Candidates: 12 crystals that contain niobium. Wanted: a formation energy of -0.9493 eV/atom, allowing 0.1000 eV/atom. Each is calculated in turn with PBEsol in the unnamed plane-wave code.

Previously calculated volume per atom per candidate:

| candidate | structure | volume per atom (Å³) |
|---|---|---|
| NbPSe | Immm | 17.0 |
| ZrHf2NbN4 | I-4m2 | 11.3 |
| SrCa3Nb2O9 | P-3m1 | 14.8 |
| Nb5CN4 | I4/m | 10.6 |
| TaNbSi4 | P4/mmm | 14.4 |
| ZrTi2NbSi8 | Cm | 14.7 |
| TaNb4Mo5 | P4/mmm | 16.3 |
| Nb3Rh | Pm-3n | 16.7 |
| NbVO4 | I4_1md | 10.8 |
| ScNbMo2 | P2/m | 16.8 |
| Ta3Nb4VC5N3 | Cm | 10.8 |
| NbCuS3 | R3c | 18.0 |

In earlier results for crystals that contain niobium, a higher formation energy was mostly found together with a larger volume per atom. This steers the choice.

Began with NbVO4 and got -2.5671 eV/atom.

The value is too low, so the next pick has a larger volume per atom. TaNb4Mo5, with 16.3 Å³, gives -0.1404 eV/atom.

A straight line through the last two results puts the target at a volume per atom of about 14.5 Å³. Nearest of those left is TaNbSi4, at 14.4 Å³, and it gives -0.5331 eV/atom.

Going to a smaller volume per atom because the value is too high: ZrHf2NbN4, volume per atom 11.3 Å³, result -1.7161 eV/atom.

Search closed without a match. Going by the results so far and the rule used to guide the search, the crystal sought should have a volume per atom between 11.3 Å³ and 14.4 Å³, but none of the untried candidates falls in that range. Closest result: TaNbSi4, at -0.5331 eV/atom.